Steering InAgAsCl (P3m1) towards a target mean nearest-neighbour distance through the biaxial strain in the (0001) plane

Calculations with PET-MAD-S 1.6, run in UPET, are used to find the biaxial strain in the (0001) plane that brings the mean nearest-neighbour distance of InAgAsCl (P3m1) to 2.5461 Å, allowing 0.0010 Å either way. The calculations can only be run at a fixed set of settings, however: -2, -1, 0, +1 and +2 %.

A first calculation at +2 % comes out at 2.5629 Å. So far the value is too high. Since stretching a crystal usually moves its atoms apart, the next setting to try is 0 %, which gives 2.5546 Å. A linear estimate from the last two runs points to roughly -2.0 %, so the next run is at -2 %, the nearest available, giving 2.5435 Å. With the target caught between the runs at -2 % and 0 %, the natural next step is -1 %, between the two, which yields 2.5490 Å. No available setting hits the target. The neighbouring settings -2 % and -1 % bracket 2.5461 Å, yet both miss it by more than the tolerance allows. The nearest result comes from -2 %, with 2.5435 Å. Interpolating linearly between them puts the target at roughly -1.5 %.